Volume per atom of Hg2BiBr (R-3m) as a function of pressure

Aim: to find the pressure at which the volume per atom of Hg2BiBr (R-3m) reaches 29.49 Å³, within 0.20 Å³. Method: PBE calculations in VASP 6.6.1. Calculations can be carried out at the following settings only: 0, 2, 4 and 6 GPa.

The first run is made at 0 GPa and gives 31.40 Å³. The current result is too high. It is known that pressure lowers the volume per atom, so the search moves to 2 GPa, where the value is 29.52 Å³. With this result inside the tolerance, the search is concluded.